Ta4Co7Cu (C2/m): biaxial strain in the (100) plane required for a given strain normal to the plane

Task: find the biaxial strain in the (100) plane that brings the strain normal to the plane of Ta4Co7Cu (C2/m) to -0.49 % (tolerance 0.06 %). Method: AM05, program: SIESTA. The calculations are restricted to the settings -1, -0.5, +0.5 and +1 %.

A first calculation at +1 % returns -0.66 %.

With the value too low, the next setting is chosen on the side indicated by physics: a crystal that is stretched in a plane usually gets thinner across it. This gives -0.5 %, with the result 0.35 %.

Since the target falls between the values at -0.5 % and +1 %, the run at +0.5 % comes next. The result is -0.34 %.

Between +0.5 % and +1 % there is no further setting, and the target -0.49 % falls between their results. Neither is within the tolerance. The best available setting is +0.5 %, which gives -0.34 %. Interpolating linearly gives an estimate of about +0.73 %.